The task is to find the pressure at which YIr2Si2 (I4/mmm) has a lattice parameter a of 4.0055 Å, to within 0.0030 Å. Each run uses LDA in VASP. Runs can only be done at 0, 3, 6 and 9 GPa. Nothing in between is available.

A first run at 0 GPa gives a value of 4.0255 Å.

So far the result is too high. It is known that pressure usually shortens the lattice parameters. This points to 3 GPa as the next setting, and it gives 4.0072 Å.

This meets the tolerance, which ends the search after two runs.